At which biaxial strain in the (0001) plane does the mean nearest-neighbour distance of Cd2AsCl (P3m1) come to 2.6284 Å, within 0.0030 Å? This was determined from PW91 calculations in VASP 6.6.1. Within this study, runs can be made at -2.4, -1.2, 0, +1.2 and +2.4 % and at no other setting.

Starting from 0 %, we obtain 2.6481 Å. At this stage the result was too high. It is known that stretching a crystal usually moves its atoms apart, so -1.2 % was chosen next, giving 2.6368 Å. The linear estimate from the last two runs is about -2.1 %. Choosing the nearest setting, -2.4 %, gives 2.6235 Å. Neither -2.4 % nor -1.2 %, which are neighbouring settings, gives a result within the tolerance, although the target of 2.6284 Å lies between their values. The closest result is that of -2.4 %, namely 2.6235 Å. A linear estimate between the two points gives about -2.0 %.